# Which of the crystals of space group I4mm has the wanted degree of spin polarisation near the Fermi level

We search 9 crystals of space group I4mm for one with a degree of spin polarisation near the Fermi level of 67.7 %, within 2.0 %. Each candidate is calculated separately with LDA in VASP.

Here is the volume per atom of each candidate, taken from earlier calculations.

| candidate | volume per atom (Å³) |
|---|---|
| CoCuAg | 12.438 |
| TaNbCrC3 | 10.157 |
| BaVCdO4 | 12.837 |
| Fe2Co2Ni | 9.807 |
| Fe2Co2Pd | 11.358 |
| BaCaVO4 | 12.965 |
| CaVPbO4 | 12.189 |
| SrCaVO4 | 11.935 |
| BaMgVO4 | 13.399 |

For crystals of space group I4mm, those with a larger volume per atom mostly have a higher degree of spin polarisation near the Fermi level. We use this to choose the next candidate.

1. First candidate: Fe2Co2Ni, with 9.6 %.
2. The value is below the target. We move to a larger volume per atom and try CoCuAg (12.438 Å³), which gives 72.3 %.
3. Fitting a straight line to the last two results points to about 12.245 Å³ in volume per atom. Among those left, CaVPbO4 is nearest with 12.189 Å³. Its result is 78.6 %.
4. CaVPbO4 does not follow the rule of thumb and lands further off. The volume per atom is not the whole story. We go on. Since the result is too high, the next candidate has a smaller volume per atom: SrCaVO4, at 11.935 Å³, giving 67.8 %.

That is the crystal we were after. The search ends.